Here is how I looked for the pressure that brings the lattice thermal conductivity at 300 K of ZrPtGe (half-Heusler) to 20.7 W/(m K), within 0.4 W/(m K). All runs used PET-OMAD-S in UPET. The setup allows runs at 0, 3, 6 and 12 GPa, but not at any other setting.

The first run, at 0 GPa, gave 13.5 W/(m K). Because the starting run was at the edge of the settings and fell short, the candidates narrowed to one side. Running 3 GPa gave 15.3 W/(m K). Going by a straight line through the last two points, about 12.0 GPa should hit the target. The nearest setting, 12 GPa, gave 20.5 W/(m K). That was close enough, so the search ended after three runs.